Using LDA in GPAW 26.7.0, we look for the biaxial strain in the (0001) plane at which MoSe2 (R3m) reaches a density of 7.11 g/cm³, allowing a deviation of 0.01 g/cm³. Runs exist for -1, 0, +1 and +2 % and for no other settings, so the question has to be answered on this grid.

A first calculation at +1 % yields 7.20 g/cm³. Our current result is too high. We know from physics that stretching a crystal usually lowers its density. This points to +2 % as the next setting, and the calculation gives 7.11 g/cm³. This is within the tolerance of the target, so the search ends here.